## Adjusting the pressure to set the minimum direct gap of Na3Y3Se5S (Cm)

Calculations with r2SCAN in the unnamed plane-wave code were made to find at which pressure the minimum direct gap of Na3Y3Se5S (Cm) would come to 2.74 eV, with a tolerance of 0.01 eV. Calculations could be performed at 0, 1, 2 and 4 GPa, and at these settings alone.

The search began at 0 GPa, where the value came out at 2.77 eV. The first run used the extreme setting at one end of the available range, and its value was already too high. Only settings on one side of it could therefore bring the value down, and the next run used 1 GPa, which gave 2.74 eV. The result was therefore close enough to the target of 2.74 eV, and no further runs were made.